## Dependence of the density of BaSnO3 (cubic perovskite) on strain along [001] under uniaxial stress

The aim is to find the strain along [001] under uniaxial stress at which the density of BaSnO3 (cubic perovskite) reaches 7.20 g/cm³, within 0.01 g/cm³. This is determined by calculations with PET-MAD-S 1.6 in UPET. Only the settings -1, 0, +1 and +2 % can be used for the runs.

The search was started at 0 %, where a value of 7.16 g/cm³ was obtained.
It is known that stretching a crystal usually lowers its density. Because the current value is too low, −1 % was chosen next, and it yielded 7.20 g/cm³.
With this result inside the tolerance, the search was concluded after two runs.